The question here is at which pressure the mean nearest-neighbour distance of TiPbSO2 (P4/mmm) reaches 2.223 Å, within 0.002 Å. We answer it with PET-OMat-S calculations in UPET. The available settings are limited to 0, 2.5, 5 and 7.5 GPa.

We start at 0 GPa and get 2.251 Å. Our current value is too high, and pressure usually brings the atoms closer together. The search therefore moves to 5 GPa, which gives 2.223 Å. That is within the tolerance, so the search ends here.